**Searching among crystals with the cubic perovskite structure for a given band gap**

Among 11 crystals with the cubic perovskite structure, one is sought whose band gap equals 1.73 eV to within 0.10 eV. Candidates are calculated one by one with revPBE in GPAW. Prior to the calculations, each structure was relaxed using PBEsol.

The table gives the known mean atomic mass for every candidate.

```
candidate  mean atomic mass (u)
SrNbO3                     45.7
HfPbO3                     86.7
PbZrO3                     69.3
BaTiO3                     46.6
SrHfO3                     62.8
SrRuO3                     47.3
ScBiO3                     60.4
AlCoO3                     26.8
GaCoO3                     35.3
InCoO3                     44.4
SrTiO3                     36.7
```

The choice is guided by earlier results for crystals with the cubic perovskite structure. In these, a higher mean atomic mass mostly accompanies a larger band gap.

1. For the first candidate, AlCoO3, the calculated band gap is 0.00 eV.
2. The result falls short of the target. The next candidate should have a higher mean atomic mass, and BaTiO3, at 46.6 u, is chosen. It yields 1.72 eV.

This crystal is the one sought, and the search ends.